Selection of a crystal by volume per atom from crystals that contain germanium

This search runs through 10 crystals that contain germanium one at a time, calculating the volume per atom with MACE-MPA-0 in MACE 0.3.16, until one gives 19.3 Å³ within 0.4 Å³. The mean atomic mass of every candidate is already known and is listed below.

```
candidate           mean atomic mass (u)
Ge2Sn3C3 (R3m)                      67.2
V2Ni6Si3Ge (P3m1)                   50.9
MoSiGe (Fdd2)                       65.6
ZrCo6SiGe5 (P6mm)                   64.3
Mo5Ge6Pb (P3m1)                     93.6
Li2TiGeO5 (P4/nmm)                  23.8
Ba2SiGeO6 (Fm-3m)                   47.1
LaSiGe (I-4m2)                      79.9
Ge2SeS3 (Imm2)                      53.4
HfSi4Ge4C (R3m)                     59.3
```

The search is guided by earlier results for crystals that contain germanium, in which a higher mean atomic mass mostly came with a larger volume per atom.

1. First, ZrCo6SiGe5 is calculated. Result: 13.1 Å³.
2. Too low. A crystal with a higher mean atomic mass is chosen, Mo5Ge6Pb (93.6 u), and gives 19.3 Å³.

This crystal is the one sought, and the search stops after two runs.